Using AM05 in SIESTA, I searched for the biaxial strain in the (001) plane at which Rb2TeCl6 (Fm-3m) has a volume per atom of 31.378 Å³, to within 0.070 Å³. The available runs cover -3.6, -2.4, -1.2 and 0 % and nothing in between.

My first calculation is at 0 %. It gives 32.283 Å³. At this point the value was too high, and it is known that stretching a crystal usually gives it more volume. Following that, I tried -2.4 %, which gave 31.381 Å³. That is close enough, so no further runs were needed.